## The minimum direct gap of crystals that contain magnesium: a search for a target value

The task is to find a crystal with a minimum direct gap of 0.470 eV among 10 crystals that contain magnesium. A result within 0.090 eV counts. We run PBE+D3 in VASP 6.6.1, one candidate at a time.

The table below lists the volume per atom for each candidate. These values come from earlier calculations.

| candidate | volume per atom (Å³) |
|---|---|
| Mg3As2 (P-3m1) | 20.9 |
| Mg3Cd3Se5S (P3m1) | 26.7 |
| Mg4HgO5 (Immm) | 10.6 |
| Mg3Sb2 (Pn-3m) | 28.7 |
| MgCdSn2O6 (R3) | 12.4 |
| MgHgTeSe (Pmm2) | 30.7 |
| Mg3P2 (Pn-3m) | 21.0 |
| MgSe (zinc blende) | 25.9 |
| CaMgAsI (Pmm2) | 35.8 |
| CaMg4O5 (Immm) | 10.3 |

For crystals that contain magnesium, past results show a trend. When the volume per atom is larger, the minimum direct gap is mostly smaller. We let this guide the search.

1. We begin with Mg3Cd3Se5S. Its calculated minimum direct gap is 1.205 eV.
2. Since the value exceeds the target, the next candidate should have a larger volume per atom. This is MgHgTeSe, at 30.7 Å³, which yields 0.482 eV.

This crystal is the one we were looking for.